For Al2NiRu (P4/mmm) I looked for the biaxial strain in the (001) plane that gives a density of 6.86 g/cm³, accepting a deviation of up to 0.03 g/cm³. The calculations were done with PBE in Quantum ESPRESSO 7.5. My runs are limited to -3, -1.5, 0, +1.5 and +3 %.

Starting point: -1.5 %, with a result of 7.00 g/cm³. The value so far is too high. Since stretching a crystal usually lowers its density, I moved to +1.5 %, which gave 6.75 g/cm³. A linear estimate from the last two points puts the target near +0.2 %. I ran the closest setting, 0 %, and got 6.88 g/cm³. This is close enough to the target of 6.86 g/cm³, and the search ends after three runs.